This workflow searches for the pressure that brings the minimum direct gap of CsLiZnF4 (P4/mmm) to 5.44 eV (tolerance 0.03 eV). Each run is a PBE+D3 calculation in SIESTA. No intermediate settings are available, as runs are limited to 0, 2, 4, 6 and 8 GPa.

The first run, at 8 GPa, gives 5.56 eV. The first run used a setting at the end of the available range, and its result was too high. Only settings on one side therefore remain, and the next to try is 4 GPa, which gives 5.32 eV. Drawing a straight line through the two most recent points suggests about 6.0 GPa. The closest setting that can be used is 6 GPa, yielding 5.45 eV. With this value inside the tolerance, the workflow finishes.

The following table records each of the runs in turn, from first to last.

```
pressure (GPa)  minimum direct gap (eV)
8                                  5.56
4                                  5.32
6                                  5.45
```